**Which biaxial strain in the (100) plane gives AlWMo2 (P2/m) the wanted Fermi velocity**

The question is at which biaxial strain in the (100) plane the Fermi velocity of AlWMo2 (P2/m) reaches 4.081 ×10⁵ m/s, within 0.004 ×10⁵ m/s. I answered it with PBEsol calculations in SIESTA. The setup allows runs at -1.6, -0.8, 0, +0.8 and +1.6 % and at no other settings.

Run one, at 0 %: 4.109 ×10⁵ m/s.

The value is too high. With only one run the direction is unknown, so I tried -1.6 %, which gives 4.061 ×10⁵ m/s.

The last two runs give a linear estimate of about -0.93 %. The next run is at -0.8 %, the nearest setting, and gives 4.083 ×10⁵ m/s.

That meets the target: at -0.8 % the value is 4.083 ×10⁵ m/s, after three runs.